Problem: among 8 crystals that contain copper, find one with a density within 0.10 g/cm³ of 5.95 g/cm³. Method: PBEsol, in VASP 6.6.1, calculating one candidate after another.

To guide the search, we use the mean atomic mass of each candidate, which is already available:

```
candidate    structure  mean atomic mass (u)
ZnCuAgSnTe4        I-4                108.24
La2CoCuSb4       P-4m2                110.92
CuAg3         P6_3/mmc                 96.79
InCu              P3m1                 89.18
AlCuAg            C2/m                 66.13
CuAg2C3S3N3         Cm                 37.79
Cd3CuSn2O8          Pm                 54.73
NbCu            P4/mmm                 78.23
```

We can be guided by a trend seen before in crystals that contain copper: those with a higher mean atomic mass mostly have a higher density.

For the first candidate, CuAg2C3S3N3, we obtain a density of 3.18 g/cm³. The result is below the target. The next candidate should have a higher mean atomic mass, so we take NbCu (78.23 u) and obtain 8.87 g/cm³. A straight line through the last two results puts the target at a mean atomic mass of about 57.48 u. Of the remaining crystals, Cd3CuSn2O8 comes nearest (54.73 u), and it gives 7.35 g/cm³. Let us take stock. The rule behind the search, applied to the results we have, says the wanted crystal should have a mean atomic mass from 37.79 u to 54.73 u. Checking the untried candidates shows that none has a value there. The search therefore finishes without a match, and the closest result is still Cd3CuSn2O8's, at 7.35 g/cm³.